This part of the work searches over biaxial strain in the (0001) plane for AlCuO2 (R-3m) until its lattice thermal conductivity at 300 K matches 64 W/(m K) to within 1 W/(m K), using PET-OMat-S calculations in UPET 0.3.1. The available settings are -3, -2, -1 and 0 %, and nothing in between can be run.

Starting from -3 %, we get 70 W/(m K). A value that is too high from the very end of the range narrows things down to one side. Our next run therefore used -2 %, and it returned 64 W/(m K). We are now within the tolerance of the target, so no further runs are needed. In total the search took two runs.